## Identification of a crystal with a specified mean nearest-neighbour distance among crystals of space group Imm2 that contain phosphorus

Among 11 crystals of space group Imm2 that contain phosphorus, a crystal with a mean nearest-neighbour distance of 2.535 Å (tolerance 0.010 Å) was sought. Each candidate was calculated in turn with PBEsol in GPAW. The mean atomic mass of each candidate was already known and is listed below.

| candidate | mean atomic mass (u) |
|---|---|
| ZrMoP2 | 62 |
| CsAgP2S6 | 50 |
| Ba4Cu4SbAsP2 | 89 |
| Ta2AsP | 117 |
| Al3AsP2 | 36 |
| Ga2InAsP2 | 65 |
| Nb2AsP | 73 |
| Ta3As2P | 121 |
| B3SbP2 | 36 |
| NiSi2P3 | 35 |
| Al2AsP | 40 |

The candidates were ordered using a trend found in earlier results for crystals of space group Imm2 that contain phosphorus: those with a higher mean atomic mass mostly had a larger mean nearest-neighbour distance.

Run one was done for NiSi2P3 and gave 2.200 Å.

With the result too low, the search moved to a higher mean atomic mass: Ba4Cu4SbAsP2 (89 u), which gave 2.736 Å.

Too high. The next candidate, ZrMoP2, had a lower mean atomic mass (62 u) and gave 2.492 Å.

A straight-line estimate through the two latest results pointed to a mean atomic mass near 67 u. Among the candidates left, Ga2InAsP2 (65 u) was closest. Its result was 2.430 Å.

The rule of thumb failed for Ga2InAsP2, whose result moved further from the target. The mean atomic mass was clearly not the only influence, and the search proceeded. Since the value fell short of the target, Nb2AsP was chosen for its higher mean atomic mass of 73 u. The result was 2.541 Å.

The result met the target of 2.535 Å within the tolerance, so this was the crystal being sought.